Finding the biaxial strain in the (100) plane that gives HfWO5 (Pm) the wanted density

The question is simple to state: what biaxial strain in the (100) plane gives HfWO5 (Pm) a density of 7.724 g/cm³, to within 0.030 g/cm³? Calculations with CHGNet 0.3.0 in the chgnet package provide the answer. For this question, I am limited to -3, -1.5, 0, +1.5 and +3 %.

At 0 % the calculation gives 7.398 g/cm³.

My result is too low at this point. Since stretching a crystal usually lowers its density, the next setting should be -3 %. It gives 7.711 g/cm³.

That is close enough to the target of 7.724 g/cm³, and I stop after two runs.